Which biaxial strain in the (001) plane brings the minimum direct gap of CaF2 (fluorite) to 10.55 eV, within 0.02 eV? Calculations with G0W0@PBE, done in VASP, settle this. These calculations start from structures relaxed with another method, PBEsol. The available settings are -1, 0, +1 and +2 %. No other setting can be run.

The search starts at 0 %. The result is 10.90 eV.

Too high. With one run, the way to go is unclear. The second run, at +2 %, gives 10.56 eV. The target 10.55 eV is met within the tolerance. The search ends here.